Search over biaxial strain in the (0001) plane for a target volume per atom of NbS (NiAs type)

The biaxial strain in the (0001) plane is sought at which the volume per atom of NbS (NiAs type) comes to 15.29 Å³, to within 0.03 Å³. Runs use PBEsol with Quantum ESPRESSO. Calculations are available only at 0, +1, +2 and +3 %.

A first calculation at 0 % yields 15.10 Å³.

So far the value is too low. It is known that stretching a crystal usually gives it more volume. Accordingly +1 % is tried next and yields 15.29 Å³. This is within the tolerance of the target, and the search ends after two runs.